At which biaxial strain in the (100) plane does the band gap of HfSn3S8 (C2/m) reach 0.77 eV, within 0.01 eV? r2SCAN+D3(BJ) calculations in GPAW 26.7.0 answer this. Only 0, +0.5, +1 and +1.5 % are available as settings for the runs.

At 0 %, the first calculation yields 0.92 eV. The run at the extreme setting returns a value above the target. This leaves settings on one side only, and the next candidate there is +1 %. It yields 0.82 eV. Through the last two results, a straight line hits the target near +1.50 %. At +1.5 %, the nearest setting we can use, we get 0.77 eV. That is close enough to the target 0.77 eV, and the search ends. It takes three runs in total.